**The biaxial strain in its plane required for a given electron affinity of CrPSe4 (single layer)**

Calculations with PBEsol in Quantum ESPRESSO 7.5 are used to find the biaxial strain in its plane at which the electron affinity of CrPSe4 (single layer) comes to 5.136 eV, allowing a deviation of 0.010 eV. The available settings are restricted to -2.4, -1.2, 0, +1.2 and +2.4 %, and no intermediate values can be computed.

The initial run is made at 0 %. It gives 5.081 eV.
As the result is too low and its dependence on the setting is not yet known, a second run is carried out at −1.2 %. The value obtained is 5.014 eV.
On a linear estimate from the preceding two runs, the target should be met near +1.0 %. The next run is at +1.2 %, the nearest setting available, and gives 5.139 eV.
The deviation from the target is within the tolerance, and the search ends here.